Setting the mean nearest-neighbour distance of ReW (Cmmm) by means of biaxial strain in the (100) plane

The target is a mean nearest-neighbour distance of 2.7023 Å for ReW (Cmmm), with a tolerance of 0.0010 Å. The setting varied is the biaxial strain in the (100) plane. Each run uses PBEsol in VASP. Calculations are available only at -2, -1, 0, +1 and +2 %.

The search starts at -2 %. The result is 2.6801 Å. A result that is too low calls for a change of setting. The change is chosen because stretching a crystal usually moves its atoms apart. -1 % is taken next. It yields 2.6862 Å.

The straight line through the last two points gives +1.6 %. The nearest possible setting is +2 %. There the value is 2.7097 Å. The last two runs define a straight line. It meets the target at about +1.1 %. The next run is at +1 %, the nearest available setting, and gives 2.7016 Å. The result matches the target of 2.7023 Å within the tolerance. No further run is needed.

The runs described above are listed below in the order in which they were made.

| strain (%) | mean nearest-neighbour distance (Å) |
|---|---|
| -2 | 2.6801 |
| -1 | 2.6862 |
| 2 | 2.7097 |
| 1 | 2.7016 |